## Which of the crystals that contain titanium has the wanted Young's modulus

Calculations with SevenNet-0+D3(BJ), run in SevenNet 0.13.0, are used here to find which of 13 crystals that contain titanium has a Young's modulus of 143.36 GPa, within a tolerance of 7.00 GPa, testing one candidate at a time. The starting point is the formation energy of each candidate, which earlier calculations have already supplied:

| candidate | formation energy (eV/atom) |
|---|---|
| BaSrTiSnO6 (Pmmm) | -2.7997 |
| TiNiSn (half-Heusler) | -0.5841 |
| BaSrTiSnO6 (F-43m) | -2.8017 |
| ZrTiSe2S2 (P3m1) | -1.3611 |
| Sr4ZrTi3O12 (Im-3m) | -3.2721 |
| Ba3HfTi2O9 (Cmm2) | -3.3170 |
| BaSrZrTiO6 (F-43m) | -3.2851 |
| Ba3Ti2SnO9 (Cmm2) | -2.9412 |
| ZrTi3S4O4 (Cm) | -2.1514 |
| Hf2TiSnO8 (Immm) | -3.0105 |
| HfTiBrN2Cl (Pm) | -1.7730 |
| Mg2TiSiO6 (R3) | -2.9210 |
| LiTi2BiO6 (P4/mmm) | -2.4498 |

In earlier results for crystals that contain titanium, the formation energy and the Young's modulus have mostly moved in opposite directions, so that a higher formation energy meant a lower Young's modulus. The search follows this trend.

1. The calculation for ZrTi3S4O4, the first candidate, gives 38.78 GPa.
2. The result is below the target. Turning to a crystal with a lower formation energy, we pick Sr4ZrTi3O12 (-3.2721 eV/atom) and get 249.02 GPa.
3. A straight line through the last two results puts the target at a formation energy of about -2.7089 eV/atom. Of the candidates left, BaSrTiSnO6 (Pmmm) comes nearest (-2.7997 eV/atom), and it gives 231.51 GPa.
4. To bring the value down toward the target, we take LiTi2BiO6, with a higher formation energy of -2.4498 eV/atom. Its result is 187.22 GPa.

So the search ends without finding the crystal it was looking for. Taken together, the earlier results and the search rule narrow the formation energy down to between -2.4498 eV/atom and -2.1514 eV/atom, a window that none of the remaining candidates enters. The nearest approach to the target of 143.36 GPa was made by LiTi2BiO6, with 187.22 GPa.